It was to be determined which of 13 crystals of space group Cm has a transverse speed of sound of 2.49 km/s within 0.10 km/s. Candidates were calculated one after the other using UPET 0.3.1 at the PET-OMAD-S level. Known values of the mean atomic mass for the candidates are listed as follows.

```
candidate    mean atomic mass (u)
MgCd3Te4                      109
AlGaInN3                       42
B4P3N                          19
Ga4In2As3P3                    69
Zr2WMoN4                       65
Zr2TaNbN4                      64
Ga6AsP5                        54
MgPb4Se2S3                    111
Al2InSbP2                      59
MgCd2Hg3S6                     87
Cd4SeS3                        78
Si3Ge7C2                       51
Al3As2P                        44
```

Earlier results for crystals of space group Cm show that those with a higher mean atomic mass mostly have a lower transverse speed of sound. This is used to guide the choice of candidates. The first candidate was Al3As2P, for which a transverse speed of sound of 3.38 km/s was obtained. The value exceeds the target. Accordingly, Al2InSbP2, whose mean atomic mass is higher at 59 u, was calculated next and yielded 2.83 km/s. A linear estimate from the last two results placed the target at a mean atomic mass of about 68 u. The nearest candidate left was Ga4In2As3P3 (69 u), which gave 2.66 km/s. A linear estimate from the last two results indicated a mean atomic mass of about 79 u. The nearest remaining candidate, Cd4SeS3 (78 u), yielded 1.78 km/s. The search was ended without a match. From the results obtained so far and the rule by which the search was guided, the mean atomic mass of the wanted crystal is expected to lie between 69 u and 78 u, but none of the untried candidates falls in that interval. The closest result was obtained for Ga4In2As3P3, with 2.66 km/s.